The mean nearest-neighbour distance of BaF2 (fluorite) is to be brought to 2.98 Å, within 0.02 Å, by choosing the share of F replaced by Cl. Each run is a PBEsol calculation in Quantum ESPRESSO. Calculations can only be run at the following settings: 0, 25, 62.5, 75 and 100 %.

The first run, at 100 %, gives 3.14 Å. The first run, at the outermost setting, gave a value that is too high. With that, the search can only move in one direction. Next comes 75 %, with a result of 3.06 Å. A straight line through the two latest results meets the target near 50 %, so the next run is at 62.5 %: 2.98 Å. That lies within the tolerance, and the search is complete after three runs.